**Searching crystals that contain titanium for a target c-axis product of resistivity and mean free path**

The task: find one of 13 crystals that contain titanium whose c-axis product of resistivity and mean free path is 19.8 ×10⁻¹⁶ Ω m², within 2.0 ×10⁻¹⁶ Ω m². We calculate candidates one by one with r2SCAN in the unnamed code.

The table below shows the Fermi velocity for each candidate, taken from earlier calculations.

```
candidate	structure	mean Fermi velocity (×10⁵ m/s)
TiWN	R3m	4.09
Zr2TiZn	P4/mmm	2.77
TiTaAlW	P4mm	2.99
TiTaRhRu	P4mm	3.85
HfTiC	R3m	3.25
TiAl	P-3m1	3.98
TiTaW2	P4mm	4.27
TiNbGe	P3m1	3.20
TiTaMo2	P4mm	4.48
Ti2C	R-3m	2.99
TiIr2W	P4/mmm	4.42
TiAl2Ir	I-4m2	4.79
TiWSi	P3m1	2.35
```

Earlier results for crystals that contain titanium show that those with a higher Fermi velocity mostly have a smaller c-axis product of resistivity and mean free path. We use this to guide the choice.

Candidate one is TiNbGe. The calculation gives 52.2 ×10⁻¹⁶ Ω m². We need a lower value, so we move to a higher Fermi velocity. TiAl2Ir has 4.79 ×10⁵ m/s and gives 7.1 ×10⁻¹⁶ Ω m². We draw a straight line through the last two points. It predicts the target near a Fermi velocity of 4.34 ×10⁵ m/s. The closest remaining candidate is TiTaW2 (4.27 ×10⁵ m/s). Its result is 8.6 ×10⁻¹⁶ Ω m². We need a higher value, so we move to a lower Fermi velocity. TiTaRhRu has 3.85 ×10⁵ m/s and gives 7.3 ×10⁻¹⁶ Ω m². The rule of thumb fails for TiTaRhRu. Its value moves the wrong way. The Fermi velocity explains only part of the trend. The search continues. We need a higher value, so we move to a lower Fermi velocity. HfTiC has 3.25 ×10⁵ m/s and gives 18.1 ×10⁻¹⁶ Ω m². That matches the target of 19.8 ×10⁻¹⁶ Ω m², and we stop here after five runs.